### The minimum direct gap across crystals that contain phosphorus and how to hit a target

Which of 9 crystals that contain phosphorus has a minimum direct gap of 0.535 eV, within 0.070 eV? We calculate the minimum direct gap for one candidate at a time with rSCAN in GPAW 26.7.0. The geometries were taken from an earlier relaxation carried out with PBEsol.

The candidates and their known mean atomic mass are as follows.

```
candidate          mean atomic mass (u)
GaIn3SbP3 (Pmm2)                  78.61
Al4Sb2AsP (Pm)                    57.17
LiP2HO6 (R32)                     16.59
GaAlP2 (Pmn2_1)                   39.66
GaAlP2 (P3m1)                     39.66
AlInSbP (P3m1)                    73.63
Ga4SbAs2P (Cm)                    72.68
Al2GaAsP2 (I-4m2)                 43.43
Al3InP4 (P-43m)                   39.96
```

Earlier results for crystals that contain phosphorus show that those with a higher mean atomic mass mostly have a smaller minimum direct gap, which helps guide the choice here.

First up is Ga4SbAs2P, which gives 0.396 eV. With the result below the target, we try Al2GaAsP2, whose mean atomic mass of 43.43 u is lower. Its result is 2.044 eV. The last result is too high, which points to a crystal with a higher mean atomic mass. For Al4Sb2AsP, with 57.17 u, we get 0.999 eV. No untried candidate has a mean atomic mass between 57.17 u and 72.68 u, which is where the results so far and the search rule place the wanted crystal. The search therefore ends here without a hit, with Ga4SbAs2P closest at 0.396 eV.